# Screening of crystals that contain cadmium by Young's modulus

The question is which of 10 crystals that contain cadmium has a Young's modulus of 49.72 GPa, within 2.00 GPa. Candidates were calculated one after another with MACE-MPA-0 using MACE.

The candidates are listed below together with their formation energy, as determined in earlier calculations.

```
candidate          formation energy (eV/atom)
Mn3CdTe4 (P-3m1)                        -0.18
CdCu2SnO4 (C2/m)                        -1.18
MgZnCd2O4 (P1)                          -1.64
MgAl4CdS8 (F-43m)                       -1.07
Mg4ZnCdO6 (P1)                          -2.29
Mg2Zn3CdS6 (P3m1)                       -0.97
In2CdGeP4 (I-42m)                       -0.16
Zn3CdTe2Se2 (Pm)                        -0.57
CaAlCdSi2 (P3m1)                        -0.15
MnCdTe2 (C2/m)                          -0.23
```

For crystals that contain cadmium, earlier results indicate that the Young's modulus is mostly lower where the formation energy is higher. This was taken into account when the candidates were chosen.

The first candidate is Mg4ZnCdO6, whose Young's modulus was calculated as 101.01 GPa. Too high a result led to the choice of a crystal with a higher formation energy, namely MnCdTe2 (-0.23 eV/atom), which yielded 49.36 GPa. The search was accordingly concluded, this crystal being the one that was looked for.